# Crystals that contain aluminium screened by band gap

Which of 13 crystals that contain aluminium had a band gap of 0.73 eV, to within 0.10 eV, was determined by calculating one candidate at a time with PBEsol in Quantum ESPRESSO. The formation energy of each candidate was known from earlier calculations and is listed in the table below.

| candidate | formation energy (eV/atom) |
|---|---|
| AlGa2N3 (R3) | −0.90 |
| Al2GaIn5Se8 (C2) | −0.52 |
| TiAl2PbO6 (P4/mmm) | −2.27 |
| LaAlCu2O4 (C2/m) | −2.04 |
| HfAlC2 (P4/mmm) | −0.08 |
| Mn2ZnAl (P4/mmm) | −0.07 |
| ScZn2Al3O8 (Cm) | −2.55 |
| Al2RhRu (P4/mmm) | −0.89 |
| Al10NiW (P312) | −0.08 |
| GaAl3N4 (Cm) | −1.27 |
| Al3Ga2BN6 (Cm) | −1.03 |
| Al5C3N (P6_3mc) | −0.36 |
| AlCd2Ru (Pm) | 0.09 |

Earlier results for crystals that contain aluminium had shown that those with a higher formation energy mostly had a smaller band gap. This guided the choice of candidates. The first candidate, AlGa2N3, gave a band gap of 2.56 eV. This was too high, so a crystal with a higher formation energy came next: AlCd2Ru, with 0.09 eV/atom. It gave 0.00 eV. The value lay below the target. Al5C3N, with a lower formation energy of −0.36 eV/atom, was calculated next and gave 0.74 eV. This crystal met the tolerance, and the search stopped after three runs.